Which of 11 crystals of four elements has a band gap of 2.387 eV, within 0.200 eV? The band gap is calculated for one candidate at a time. The calculations use PBE0@PBE in GPAW. The structures came from an earlier relaxation. That relaxation used r2SCAN. For each candidate, the mean atomic mass is known in advance. It is shown below.

```
candidate           mean atomic mass (u)
ZnCd2SeS2 (Imm2)                   72.22
K2NbSbO6 (Amm2)                    38.89
TaNbAg2O6 (R-3)                    58.56
CaZnSi2O6 (C2/c)                   25.76
BaSrHf2O6 (P4/mmm)                 67.79
ZrHfPb2O6 (Fm-3m)                  78.01
GaIn2AsP2 (Imm2)                   72.71
Sr2TaAlO6 (P4/mmm)                 47.92
Cs2SnPbBr6 (Fm-3m)                107.12
Tl2AgBiCl6 (Fm-3m)                 93.83
Ba3Hf2SnO9 (P-3m1)                 68.78
```

Earlier results cover crystals of four elements. In them, the band gap is mostly smaller where the mean atomic mass is higher. This helps decide which candidate to try. The first candidate is ZrHfPb2O6. Its band gap comes out at 4.187 eV. Too high. The next candidate needs a higher mean atomic mass. That is Tl2AgBiCl6, at 93.83 u. Its result is 3.473 eV. The value is too high. The next crystal, Cs2SnPbBr6, has a higher mean atomic mass: 107.12 u. It gives 2.159 eV. In all, three runs were made. None of them gave the wanted crystal. By the rule that guided the search, its mean atomic mass should be between 93.83 u and 107.12 u. No untried candidate has a mean atomic mass in that range. The closest value, 2.159 eV, was found for Cs2SnPbBr6.